**Bulk modulus among crystals of three elements**

The task is to find, among 13 crystals of three elements, one with a bulk modulus of 326 GPa, within 7 GPa. Candidates are calculated one by one with PBEsol in VASP.

Below are the candidates with their volume per atom, taken from earlier calculations.

| candidate | structure | volume per atom (Å³) |
|---|---|---|
| Al5As4P | I-4m2 | 22.4 |
| Y4In3Cu | Im-3m | 24.5 |
| TiNb3N4 | Pm-3m | 10.2 |
| Ta2Al5Rh | P4/mmm | 15.5 |
| Co2CuAg | P-6m2 | 12.4 |
| VFeP | half-Heusler | 12.3 |
| TaNiGe | P6_3mc | 14.1 |
| YScN2 | P-4m2 | 15.9 |
| Zn3Te2S | I-4m2 | 24.8 |
| TaAl3Rh2 | P4mm | 14.4 |
| RbMnH3 | cubic perovskite | 12.6 |
| MgZn2Se3 | Imm2 | 23.6 |
| LiCo2Ge | Heusler | 10.6 |

The choice is guided by earlier results. For crystals of three elements, a larger volume per atom mostly means a lower bulk modulus. For the first candidate, Ta2Al5Rh, the bulk modulus is 153 GPa. This is too low. The next candidate should have a smaller volume per atom. TiNb3N4, at 10.2 Å³, gives 328 GPa. This is within the tolerance. The search is complete.